# Selecting films that contain tantalum by their density of states near the Fermi level

We sought the crystal among 14 films that contain tantalum whose density of states near the Fermi level is 0.590 states/eV per atom, within 0.020 states/eV per atom. The density of states near the Fermi level was calculated for one candidate at a time with PBEsol in the unnamed code.

The following table reports, for each candidate, the mean nearest-neighbour distance obtained in earlier calculations.

```
candidate         crystal structure                     film  mean nearest-neighbour distance (Å)
HfTa4C5(100)                   C2/m                    4.6 Å                                 2.04
TaNbVWO8(010)                  Imm2                   10.2 Å                                 1.92
Ta2V3CN4(110)                I4/mmm                    8.4 Å                                 2.03
TiTaC(110)                     Imma                    6.5 Å                                 2.09
Zr2TaSiC4(11-20)               P3m1                    8.5 Å                                 2.00
HfTaNbC3(11-20)                P3m1                    9.5 Å                                 2.16
TaPd8(100)                   I4/mmm                   12.4 Å                                 2.69
Ta7Si2C5(11-20)                   –  11 Å, Si at the surface                                 2.27
Ta2Ni3(110)                  P4/nmm                    6.6 Å                                 2.49
TaNbN2(11-20)                 P-6m2                    8.9 Å                                 2.10
TaW(010)                       P2/m                    6.8 Å                                 2.71
Ta10NiRuW8(110)                   –   9 Å, Ni at the surface                                 2.67
Ta8Pd(100)                   I4/mmm                   14.4 Å                                 2.78
TaAl3(100)                   I4/mmm                    7.7 Å                                 2.69
```

The search is guided by a trend seen in earlier results for films that contain tantalum. In these, a larger mean nearest-neighbour distance is mostly accompanied by a higher density of states near the Fermi level.

For the first candidate, TiTaC(110), the density of states near the Fermi level came out as 0.643 states/eV per atom. The last result exceeded the target. We therefore moved to a smaller mean nearest-neighbour distance and calculated Zr2TaSiC4(11-20) (2.00 Å), obtaining 0.303 states/eV per atom. With the result below the target, we turned to HfTa4C5(100), whose mean nearest-neighbour distance of 2.04 Å is larger. It yielded 0.571 states/eV per atom. It is therefore the crystal that was looked for. The search required three runs.